**Candidates among crystals that contain sulfur with a prescribed density**

Here the aim was a density of 3.2 g/cm³, within 0.1 g/cm³, among 10 crystals that contain sulfur. Each candidate was calculated in turn at the r2SCAN level in the unnamed plane-wave code. Each candidate's mean atomic mass, known in advance, appears in the table below.

```
candidate            mean atomic mass (u)
Mg2ZnCdS4 (P3m1)                     44.3
InS (I4/mcm)                         73.4
GaCd2AgSe2S2 (Fmm2)                  78.1
CuInS2 (P-4m2)                       60.6
Cu2HgSiSe3S (Cm)                     78.1
ZnCdSeS (R3m)                        72.2
ZrS2 (Pa-3)                          51.8
MgZn3SeS3 (P3m1)                     49.4
MgZn5S6 (Cm)                         45.3
Cu4SeC4S3N4 (R3m)                    33.3
```

Earlier results for crystals that contain sulfur show that those with a higher mean atomic mass mostly have a higher density, and this trend guided the choice of candidates.

1. The first candidate, ZnCdSeS, gives a density of 5.0 g/cm³.
2. Next, Mg2ZnCdS4 was chosen for its lower mean atomic mass of 44.3 u, since the previous value was too high. It yields 3.3 g/cm³.

No other candidates were needed, because this crystal meets the target of 3.2 g/cm³ within the tolerance.